# Finding the strain along [001] under uniaxial stress that gives Al2InSb3 (Cm) the wanted minimum direct gap

We look for the strain along [001] under uniaxial stress at which Al2InSb3 (Cm) has a minimum direct gap of 0.96 eV, within 0.02 eV, and run r2SCAN calculations in VASP 6.6.1 to find it. Only 0, +1.5, +3 and +4.5 % are available as settings for the runs.

The first run, at 0 %, gives 1.21 eV. Our first run sits at an extreme setting, and its value comes out too high. Only settings on one side remain, so we try +1.5 % next, which gives 1.09 eV. The linear estimate from the last two runs points to about +3.1 %, so we run the nearest setting, +3 %, and get 0.97 eV. This lies within the tolerance, so the search stops here after three runs.

For reference, the next table shows each run from this page in the order in which it was made.

```
strain (%)	minimum direct gap (eV)
0	1.21
1.5	1.09
3	0.97
```